## Finding the biaxial strain in the (100) plane at which TiNb2Co8Mo (P-4m2) reaches a chosen strain normal to the plane

Using UPET 0.3.1 and PET-OMat-S, we search for the biaxial strain in the (100) plane at which TiNb2Co8Mo (P-4m2) reaches a strain normal to the plane of -0.71 % within 0.10 %. Calculations are available only at the following settings: -2, -1, +1 and +2 %.

A first calculation at +2 % returns -1.42 %. So far the result is too low. We know that a crystal that is stretched in a plane usually gets thinner across it. Following that, the next run uses -1 % and yields 0.71 %.

From a linear estimate based on the last two results, the target lies near +1.0 %. At +1 %, the closest setting, the result is -0.71 %. Here the result meets the target within the tolerance, and the search is complete after three runs.